The mean nearest-neighbour distance of MoSi2 (I4/mmm) should come to 2.583 Å, within 0.002 Å. The question is which pressure achieves this, and PBE calculations in CP2K settle it. Runs were possible at a fixed set of values, namely 0, 4, 8 and 12 GPa.

The first run, at 0 GPa, gives 2.605 Å. The result is too high. Basic physics says that pressure usually brings the atoms closer together. This makes 4 GPa the sensible next setting. It returns 2.594 Å. Drawing a straight line through the last two results points to about 8.0 GPa. The closest setting we can use is 8 GPa. It gives 2.583 Å. This result is close enough to the target of 2.583 Å. The search is over after three runs.